This section identifies which of 15 crystals that contain hafnium has a mean nearest-neighbour distance of 2.039 Å, within 0.010 Å. We calculated candidates one by one with MACE-MPA-0 in MACE 0.3.16. The table gives the mean atomic mass, known beforehand for all candidates.

```
candidate,structure,mean atomic mass (u)
HfTi3O8,Pmmm,37.5
Hf3SnO8,Amm2,65.2
HfTaN2,P-3m1,96.9
ZrHf3N4,Cmmm,85.3
Hf2CuPt,P4/mmm,153.9
Hf2VRuO8,Cmm2,53.1
ZrHfPb2O6,Amm2,78.0
BaY2HfO6,R32,59.0
ZrHfTi2O8,Imm2,41.1
HfTiO4,Cm,48.4
Hf5CO4,R-3m,96.8
Hf2TiWO8,Pmmm,59.7
HfTiO4,P4/nbm,48.4
SrHfTiSnO6,F-43m,52.9
HfSiGe2O8,C222,40.0
```

We guided the choice by a trend seen in earlier results for crystals that contain hafnium. Those with a higher mean atomic mass mostly show a larger mean nearest-neighbour distance. HfTi3O8 was calculated first. It gives 1.982 Å. To raise the result, we chose HfTiO4 (Cm), whose mean atomic mass is higher (48.4 u). This gives 1.919 Å. The result for HfTiO4 (Cm) runs against the expected trend. So the mean atomic mass does not fully determine the outcome. To raise the result, we chose Hf3SnO8, whose mean atomic mass is higher (65.2 u). This gives 2.053 Å. A straight line through the last two results points to a mean atomic mass near 63.4 u. The nearest candidate left is Hf2TiWO8 (59.7 u), and it gives 2.046 Å. Its value matches 2.039 Å within the tolerance, so this crystal is the one we looked for.